We want the biaxial strain in the (010) plane at which MgSiO3 (C2/c) has an in-plane stress of -1.005 GPa, give or take 0.200 GPa. To find it we run rigid-ion Morse calculations with LAMMPS 22 Jul 2025. We're limited here, because the only settings available for a run are -1, -0.5, +0.5 and +1 %.

The first run is at +0.5 %, and it comes out at 1.043 GPa. What we have so far is too high. Physics helps here: more stretching needs more tensile stress. Following that, the next setting is -1 %, and it gives -2.254 GPa. Drawing a straight line through the last two points puts the target near -0.43 %, so we go to -0.5 %, the closest available setting, and get -1.113 GPa. This lands close enough to -1.005 GPa, so we are done after three runs.